The question is which pressure gives AlBN2 (P3m1) a band gap of 3.91 eV, with a tolerance of 0.01 eV. PBEsol calculations in Quantum ESPRESSO settle it. The available settings are 0, 4, 8 and 16 GPa. No other setting can be run.

A first run at 8 GPa yields 3.97 eV.

That is too high, and one run does not show which way to go, so a second run follows at 16 GPa. It gives 3.91 eV.

Since the result is within the tolerance, the search ends.